The question here is at which biaxial strain in the (001) plane the density of Os2Bi2O7 (Fd-3m) reaches 10.66 g/cm³, within 0.01 g/cm³. We answer it with calculations using r2SCAN in VASP. Keep in mind that runs exist for -0.75, 0, +0.75 and +1.5 % only.

The search begins with a run at 0 %. The result is 10.83 g/cm³. The value so far is too high. Since stretching a crystal usually lowers its density, the next run moves to +0.75 %, which gives 10.74 g/cm³. A linear estimate from the last two runs puts the target near +1.42 %. We use the closest available setting, +1.5 %, and get 10.66 g/cm³. This meets the target within the tolerance. In total the search took three runs.